We ask what strain along [001] under uniaxial stress brings the transverse strain of SnSe2O6 (Pa-3) to -0.57 %, allowing a deviation of 0.06 %. The answer is sought through calculations with PBEsol in Quantum ESPRESSO 7.5. The calculations, however, can be carried out only at the settings -1.5, -0.75, +0.75 and +1.5 %, and the answer must therefore be sought among these values.

The search opens with a run at +0.75 %, which gives -0.27 %. It is known that a crystal that is stretched in one direction usually shrinks across it. With the current value too high, this fixes the side on which the search must continue, and the run with +1.5 % returned -0.56 %. This lies within the tolerance, and the search ends here.